## Finding the pressure at which ZnPb2TeS2 (I4mm) has the desired mean nearest-neighbour distance

At what pressure does the mean nearest-neighbour distance of ZnPb2TeS2 (I4mm) reach 2.6410 Å, within 0.0040 Å? This is determined by calculations with PET-OMAD-S in UPET 0.3.1. The runs are restricted to the settings 0, 1.5, 3, 4.5 and 6 GPa. Intermediate values cannot be computed.

The initial run at 0 GPa gives a value of 2.6967 Å.
It is known that pressure usually brings the atoms closer together. With the current value too high, this points to 3 GPa as the next setting, which gives 2.6553 Å.
The last two runs, joined by a straight line, point to about 4.0 GPa. At 4.5 GPa, the nearest setting available, the result is 2.6399 Å.
The target is 2.6410 Å, and this result falls within the tolerance. The search ends after three runs.